## CoSi2 (fluorite): determination of the thickness of a film with (110) faces required for a specified density of states near the Fermi level

This memo sets out a search for the thickness of a film with (110) faces giving CoSi2 (fluorite) a density of states near the Fermi level of 0.471 states/eV per atom within 0.005 states/eV per atom, using PBE calculations in CP2K. Structural relaxation was carried out separately, with PBEsol, prior to these calculations. The settings that can be calculated are 3.8, 7.5, 11.3 and 15 Å. Values in between cannot be run.

We began at 3.8 Å, which gives 0.653 states/eV per atom. Because the first setting was at the edge of the range and its value was too high, the remaining settings all lie in one direction. 11.3 Å follows and returns 0.470 states/eV per atom. That lies within tolerance, and no further runs are needed.